# A target longitudinal speed of sound among crystals of two elements

Here are 16 crystals of two elements. We want one whose longitudinal speed of sound comes to 4.27 km/s, within 0.20 km/s. Candidates are calculated one after another with MACE-MPA-0 in MACE.

Before any calculation, the mean atomic mass of every candidate is at hand:

| candidate | structure | mean atomic mass (u) |
|---|---|---|
| TiO2 | C2/m | 27 |
| Ni7Cu | Fm-3m | 59 |
| LuTl3 | Cu3Au type | 197 |
| PrCd3 | Fm-3m | 120 |
| SmY | NiAs type | 120 |
| V3C2 | Pnma | 35 |
| WB4 | Immm | 45 |
| Nb3Cd | Pm-3n | 98 |
| NbCd3 | Cu3Au type | 108 |
| Ta3Pt | Pm-3n | 184 |
| WC | WC type | 98 |
| Cr3Mo | Fm-3m | 63 |
| Co7Si4 | P-6m2 | 48 |
| Co2Cu | P-6m2 | 60 |
| Co2B | antifluorite | 43 |
| ZnNi3 | Cu3Au type | 60 |

Earlier results for crystals of two elements show a pattern. Those with a higher mean atomic mass mostly have a lower longitudinal speed of sound. That helps steer the search.

The first calculation is for Cr3Mo. It yields 7.09 km/s.

The result is too high. The next pick is SmY, with a higher mean atomic mass of 120 u. It returns 3.51 km/s.

By a linear estimate, the target sits at a mean atomic mass of about 108 u. The best match left is NbCd3, whose mean atomic mass is 108 u. The calculation gives 4.36 km/s.

The result falls within the tolerance. This is the crystal the search set out to find.